Target: a band gap of 1.16 eV, within 0.10 eV, among 9 crystals that contain zinc. Method: LDA in VASP, one candidate per run. The geometries come from a prior relaxation with PBEsol, a method other than the one used for the properties. The table gives the known mean atomic mass of all candidates.

| candidate | mean atomic mass (u) |
|---|---|
| ZnCuW2O8 (P2) | 52.0 |
| MgZnSiO4 (I2_12_12_1) | 26.0 |
| Mn3Zn4Cu (Cmmm) | 61.2 |
| MgZn2CdSi2O8 (C2) | 32.3 |
| Sc2ZnAl (Heusler) | 45.6 |
| Zn4Ge2SnPbAs8 (C2) | 83.3 |
| Mg3ZnO4 (P4/mmm) | 25.3 |
| ZnCdSiO4 (I2_12_12_1) | 38.6 |
| ZnAl3 (P6_3/mmc) | 36.6 |

In earlier results for crystals that contain zinc, those with a higher mean atomic mass mostly had a smaller band gap. This trend is used to decide which candidate to try next.

The first run is for Sc2ZnAl and gives 0.00 eV.

Since the value is too low, the next crystal should have a lower mean atomic mass. The choice is MgZnSiO4, at 26.0 u, and it yields 3.40 eV.

The straight line through the two latest results reaches the target at a mean atomic mass near 38.9 u, so ZnCdSiO4, at 38.6 u the nearest remaining choice, is calculated next. It gives 2.09 eV.

The search is concluded at this step. Given the rule that guided it and the values obtained, the mean atomic mass sought lies between 38.6 u and 45.6 u. Among the candidates that have not been tried, there is none in this range. For comparison, the closest result was that of ZnCdSiO4, at 2.09 eV, after three runs in total.